Which of 9 crystals that contain oxygen has a shear modulus of 34 GPa, within 3 GPa? The shear modulus is calculated for one candidate at a time. The calculations use SevenNet-l3i5+D3(BJ) in SevenNet 0.13.0. We start from known values. Earlier calculations give the volume per atom of all candidates, listed here.

```
candidate,volume per atom (Å³)
Ta6NbSbN8O8 (P1),13.66
Hf2SiGeO8 (I-4),10.06
ZrHfO4 (I4_1/a),11.27
Al6Cd4SO12 (I-43m),15.26
SiGe3O8 (C2/m),9.09
Ba3HfTi2O9 (Amm2),13.75
Ti2GeO6 (C2),16.47
BNO4 (I-4),7.82
ZnCdGe2O6 (R3),10.26
```

Earlier results for crystals that contain oxygen show a trend. Those with a larger volume per atom mostly have a lower shear modulus. This guides the choice. Start with Ba3HfTi2O9. The calculation gives 82 GPa. The result is above the target. A crystal with a larger volume per atom is needed. Ti2GeO6 has a volume per atom of 16.47 Å³, and it gives 12 GPa. A linear estimate points to a volume per atom of roughly 15.62 Å³. Of the remaining crystals, Al6Cd4SO12 is closest, with 15.26 Å³. The calculation gives 32 GPa. That is close enough to 34 GPa. So this crystal is the answer. It took three runs.